The aim is to find, among 16 point defects in crystals that contain mercury, a crystal with a change in volume per atom of -3.6 %, to within 0.4 %. Each candidate is calculated in turn with PBE in VASP 6.6.1.

Earlier calculations give the distance to the site's neighbours of each candidate:

```
candidate    crystal structure                      defect  mean distance to neighbours (Å)
CdHg3Te4                 P-43m                      25% As                           2.6358
Cu2HgSiSe4                 I-4  Bi-doped, cell of 32 atoms                           2.7702
Cd4HgTe5                   R3m  Ga-doped, cell of 30 atoms                           2.7999
ZnCdHg2Te4                Pmm2                    12.5% As                           2.5463
Hg4Pt                    Im-3m                      25% Mg                           2.6595
MnHgTe2                  P-4m2  In-doped, cell of 32 atoms                           2.8909
TiHgN2                    P3m1   O-doped, cell of 36 atoms                           2.2390
Hg2TeSe                   P3m1  Zn-doped, cell of 36 atoms                           2.6379
Mg2Hg2Te3Se               Pmm2                    16.7% Sb                           2.7930
Cd3HgTe4                   R3m  Se-doped, cell of 32 atoms                           2.7366
ZnHg4Se5                   R3m                    8.33% Au                           2.5924
Cd3Hg2Se2S3                R3m   I-doped, cell of 40 atoms                           3.0149
Cd5HgTe3S3                P3m1                    16.7% Bi                           2.9668
MgHg4S5                    R3m  Sb-doped, cell of 30 atoms                           2.6455
ZnHg2Te2Se               I-4m2                       25% P                           2.4326
ZnHgTeS                    R3m  Cl-doped, cell of 32 atoms                           3.0211
```

Earlier results for point defects in crystals that contain mercury show that those with a larger distance to the site's neighbours mostly have a larger change in volume per atom. I use this to guide the choice.

1. The first candidate is Se-doped Cd3HgTe4, and its change in volume per atom comes out as -1.2 %.
2. The result is above the target. Next is ZnCdHg2Te4 with 12.5% As, whose distance to the site's neighbours is smaller at 2.5463 Å. It gives -3.5 %.

This crystal fits the requirement. Search complete.